The task is to tune the thickness of a film with (110) faces for ZnO (zinc blende) until its band gap is 3.750 eV, give or take 0.020 eV. Each run is a PBE0@PBE calculation in GPAW 26.7.0. Geometry: relaxed with r2SCAN before the calculations shown here. The setting is limited to a fixed set. It can take 6.4, 8, 9.7 and 11.3 Å, and nothing in between.

At 11.3 Å, the first run gives 3.439 eV.

As the first run was made at an end of the range and fell short, there is just one direction left to explore. Trying 8 Å gives 3.632 eV.

Right direction, too short a step. Next run: 6.4 Å. Result: 3.760 eV.

So 6.4 Å is the answer. It gives 3.760 eV, which meets the target of 3.750 eV.